# Finding the shear strain between [001] and [110] that gives AlNi (CsCl type) the wanted Fermi velocity

I need the shear strain between [001] and [110] at which AlNi (CsCl type) has a Fermi velocity of 6.988 ×10⁵ m/s, with a tolerance of 0.006 ×10⁵ m/s. To find it I ran PBEsol calculations in the unnamed code at several settings. The settings open to me are 0, +2.25, +4.5 and +6.75 %. Nothing in between can be run.

A first calculation at 0 % yields 6.968 ×10⁵ m/s. I began at one end of the available settings. The value was too low, so the only settings left to try were on one side, and I continued with +2.25 %. It gave 6.984 ×10⁵ m/s. That is within tolerance, so I stopped there.